## LiBeP (P4/nmm): setting the mean nearest-neighbour distance by strain along [001] under uniaxial stress

This brief seeks the strain along [001] under uniaxial stress that brings the mean nearest-neighbour distance of LiBeP (P4/nmm) to 2.3055 Å within 0.0010 Å, using PBEsol+D3(BJ) in VASP. Only the following settings can be calculated: -0.75, 0, +0.75 and +1.5 %.

The first run, at 0 %, gives 2.2917 Å. With the result too low and given that stretching a crystal usually moves its atoms apart, the search moves to +0.75 %: 2.2981 Å. By a linear estimate the target lies at about +1.62 %. The nearest setting is +1.5 %, and it returns 2.3056 Å. That is close enough to 2.3055 Å, and the search finishes here.